**Exercise: setting the band gap of Si (diamond) by changing the biaxial strain in the (001) plane**

Here the task is to tune the biaxial strain in the (001) plane until the band gap of Si (diamond) is 0.41 eV, within 0.01 eV. The runs are done with LDA in Elk. All calculations start from structures relaxed beforehand with r2SCAN. Keep in mind that runs exist for -2.4, -1.6, -0.8 and 0 % only.

Our first run is at 0 %. The result is 0.50 eV. With -0.8 %, the next run gives 0.41 eV. This is the only direction left, because the first run used the last setting at one end of the range and its value was too high. We are within the tolerance now, so the search stops here after two runs.